## Tuning the density of Si3Ge3N8 (P31c) by biaxial strain in the (0001) plane

This section asks which biaxial strain in the (0001) plane gives Si3Ge3N8 (P31c) a density of 4.133 g/cm³, within 0.009 g/cm³, and answers it with PBEsol calculations in VASP 6.6.1. Calculations can be done at 0, +1, +2 and +3 % and at no other setting.

A first calculation at 0 % yields 4.315 g/cm³. It is known that stretching a crystal usually lowers its density. With the current value too high, the search continues at +1 %, which yields 4.254 g/cm³. By a linear estimate from the last two runs, the target lies at about +3.0 %. The next run is at +3 %, the nearest available setting, and gives 4.134 g/cm³. This is within the tolerance, and the search ends.

All runs described in this section are collected in the following table in the order they were carried out.

| strain (%) | density (g/cm³) |
|---|---|
| 0 | 4.315 |
| 1 | 4.254 |
| 3 | 4.134 |